Objective: find the share of Hf replaced by Nb at which the mean nearest-neighbour distance of ZrHfCN (P3m1) reaches 2.2763 Å, within 0.0020 Å. Method: SevenNet-l3i5 calculations in SevenNet. Only the settings 0, 33.3, 66.7 and 100 % can be run.

A first calculation at 33.3 % returns 2.2824 Å. Since the result exceeds the target and a single point gives no direction, a probe at 100 % follows. It returns 2.2679 Å. A straight line through the last two runs reaches the target at about 61 %. The nearest available setting is 66.7 %, which gives 2.2706 Å. The results for the adjacent settings 33.3 % and 66.7 % enclose 2.2763 Å, yet each lies outside the tolerance. The closest result belongs to 66.7 % and amounts to 2.2706 Å. Joining the two results by a straight line gives an estimate of about 51 % for the target.